Target: a mean nearest-neighbour distance of 2.285 Å for ZrVTe8 (P422), within 0.030 Å. Variable: share of Te replaced by S. Method: PBEsol in GPAW. Runs are available only at 0, 62.5, 87.5 and 100 %.

First run, at 100 %: 2.219 Å.

The first run used the setting at one end of the range, and its value came out too low. That leaves only the settings on one side, so 87.5 % is tried next. It gives 2.301 Å.

The target is 2.285 Å, and this result is within tolerance. The search ends after two runs.

Interpolating between the runs gives about 89.9 % for exactly 2.285 Å.